For YAl2InN4 (P3m1), I searched for the biaxial strain in the (0001) plane that gives an in-plane stress of 6.008 GPa, within 0.700 GPa. The runs used PET-OMat-S in UPET. The settings available to me are -3, -1.5, +1.5 and +3 %, and nothing in between.

Starting at +1.5 %, I got 3.170 GPa.

The current value is too low. The relevant fact here is that more stretching needs more tensile stress. Following it, the next setting is +3 %. That run gives 5.768 GPa. This one is within the tolerance. The search is finished.